## Tuning the band gap of BN (wurtzite) through the share of B replaced by Al

To find the share of B replaced by Al at which BN (wurtzite) attains a band gap of 4.89 eV, within 0.06 eV, we performed a series of optB88-vdW calculations with SIESTA 5.4.2. Since runs are possible only at 0, 16.7, 66.7, 83.3 and 100 %, the answer is restricted to these values.

At 100 %, the initial run gives 4.28 eV. The opening run used an extreme setting and fell short of the target. This left settings on only one side to test, so 83.3 % was tried next and yielded 4.62 eV. From a linear estimate through the previous two runs, the target should lie at about 70 %. The closest setting that can be used is 66.7 %, and it gives 4.85 eV. This value lies within the tolerance, so the search was complete after three runs.